NaLaCd4P4 (P2/m): finding the share of Cd replaced by Zn that gives the wanted lattice parameter c

The task: find the share of Cd replaced by Zn at which NaLaCd4P4 (P2/m) has a lattice parameter c of 7.4745 Å, within 0.0200 Å. We use PET-MAD-S 1.6 in UPET for each run. Keep the available settings in mind. They are 0, 25, 50, 75 and 100 %, and nothing in between.

The first run, at 50 %, gives 7.2107 Å. That is too low. One run does not tell us which way to go, so we try a second setting, 100 %. It gives 6.9704 Å. That step went the wrong way. So the next run is at 0 %, on the other side. It gives 7.4652 Å. That falls within the tolerance. We are done after three runs.

Below is a list of every run just described, kept in the order they were carried out.

| share replaced (%) | c (Å) |
|---|---|
| 50 | 7.2107 |
| 100 | 6.9704 |
| 0 | 7.4652 |